# The band gap across crystals that contain sodium: a search for a set value

Which of 12 crystals that contain sodium has a band gap of 0.80 eV, within 0.10 eV, is determined by calculating the band gap of one candidate at a time with HSE06 in the unnamed plane-wave code. Before these calculations, all structures were relaxed with r2SCAN. For each candidate, the mean atomic mass is known in advance. The values are as follows.

```
candidate       structure  mean atomic mass (u)
NaCoO2               R-3m                  28.5
Na5In3O4               P2                  43.6
Na2BeSnS4             I-4                  37.7
Na2Cu4S3             C2/m                  44.0
BaNa2SiSe4          I-42m                  65.9
Na3TaSe3S             R3m                  64.9
NaGa2CuTe4          I-42m                  92.0
Na2LiTaSe3S            Cm                  62.9
Na4CuPdF8             P-1                  29.6
NaLuRhSb           P4_222                 105.7
NaLuRhSb            P-43m                 105.7
KNaSe        half-Heusler                  47.0
```

Earlier results for crystals that contain sodium show that those with a higher mean atomic mass mostly have a smaller band gap. This guides the choice of candidates.

The search begins with NaLuRhSb (P-43m), which gives 0.00 eV. As the result lies below the target, NaGa2CuTe4 is chosen next for its lower mean atomic mass of 92.0 u. It yields 0.71 eV. The value is within the tolerance of the target, so this is the crystal that was looked for, and two runs were needed.